Our task is to find, among 10 crystals that contain zinc, a crystal whose shear modulus is 42.4 GPa, within 1.0 GPa. We use MACE-MPA-0+D3(BJ) in MACE 0.3.16 and calculate one candidate after another.

Before we start, it helps to look at the mean nearest-neighbour distance of each candidate. These values come from earlier calculations:

```
candidate            mean nearest-neighbour distance (Å)
Mg2Zn2SiSnO8 (Imm2)                                1.886
Mg2Zn3O5 (I-4m2)                                   1.979
TiZnAs2S8 (C2)                                     2.219
MgZn3Si2Sn2O12 (R3)                                1.887
ZnBe3Te3S (R3m)                                    2.300
Mg2ZnTe2S (P3m1)                                   2.588
MgZnCd2Te4 (P3m1)                                  2.755
Mg3Zn4CdO8 (Pm)                                    1.987
MgZnBr4 (P2/m)                                     2.640
Mg2ZnCdO4 (Pm)                                     1.993
```

Here is a helpful pattern from earlier results: among crystals that contain zinc, the shear modulus mostly falls as the mean nearest-neighbour distance rises. So we let the mean nearest-neighbour distance guide our choice.

1. First we calculate MgZnBr4 and get a shear modulus of 13.2 GPa.
2. The value is below the target. We move to a smaller mean nearest-neighbour distance and pick Mg2ZnCdO4, with 1.993 Å, which gives 32.1 GPa.
3. Too low. So we look for a smaller mean nearest-neighbour distance and choose Mg2Zn2SiSnO8, at 1.886 Å. Its result is 63.4 GPa.
4. The linear estimate from the last two results is a mean nearest-neighbour distance of about 1.958 Å. Among those left, Mg2Zn3O5 is nearest at 1.979 Å, and its result is 41.9 GPa.

This crystal meets the target of 42.4 GPa, so no more candidates need to be checked. In total the search took four runs.